The aim here is to find the strain along [001] under uniaxial stress at which the effective hole mass of TiO2 (P4_2/mnm) reaches 2.287 mₑ within 0.020 mₑ, using PBE+U calculations in SIESTA. Runs are available at -2.4, -1.6, -0.8 and 0 % and at no other settings, which means the setting in question can only be one of these.

The search begins at 0 %, where the result is 2.027 mₑ. With the first run placed at an extreme setting and its result too low, the remaining choices all lay on one side of it. The search therefore continued with -1.6 %, and the result there was 2.288 mₑ. This lies within the tolerance, so the search ends here after two runs. An interpolation between the runs places the exact value of 2.287 mₑ at roughly -1.594 %.